At which biaxial strain in the (001) plane does the volume per atom of Hf4CN2 (Cmme) come to 13.57 Å³, within 0.02 Å³? Calculations with SevenNet-0 in SevenNet answer this. At present, the runs are limited to -1.6, -0.8, 0, +0.8 and +1.6 %.

The first run, at 0 %, gives 13.78 Å³. The value so far is too high. Since stretching a crystal usually gives it more volume, the next run uses -0.8 %, which gives 13.67 Å³. Drawing a straight line through the last two results puts the target near -1.53 %. The closest setting on offer, -1.6 %, gives 13.56 Å³. Since this lies within the tolerance of the target, no further runs are needed.